## Screening films with (010) faces for a given band gap

Question: which of 8 films with (010) faces reaches a band gap of 1.0 eV, within 0.1 eV? I compute candidates one by one using PBEsol in GPAW.

For each candidate, the mean nearest-neighbour distance is already known from earlier calculations:

| candidate | crystal structure | film | mean nearest-neighbour distance (Å) |
|---|---|---|---|
| Ca2GaSn(010) | Amm2 | 9.1 Å | 2.901 |
| Ru2AsP(010) | Pmn2_1 | 16.9 Å | 2.387 |
| NaNO2(010) | Imm2 | 5.4 Å | 1.520 |
| Pb2O3(010) | Cmcm | 11.1 Å | 2.220 |
| GeSnO4(010) | Cmmm | 13.1 Å | 1.936 |
| NbWO4(010) | Cmmm | 7.0 Å | 1.942 |
| CrCdTe2(010) | R3m | 6.7 Å | 2.661 |
| PdSeS(010) | P2_12_12_1 | 8.6 Å | 2.265 |

Guide for the choice: in earlier results for films with (010) faces, crystals with a larger mean nearest-neighbour distance have mostly had a smaller band gap. Starting with Ru2AsP(010), I obtain 0.0 eV. Below the target, so the next candidate should have a smaller mean nearest-neighbour distance. GeSnO4(010), at 1.936 Å, gives 1.0 eV. This crystal fits the requirement. Search complete.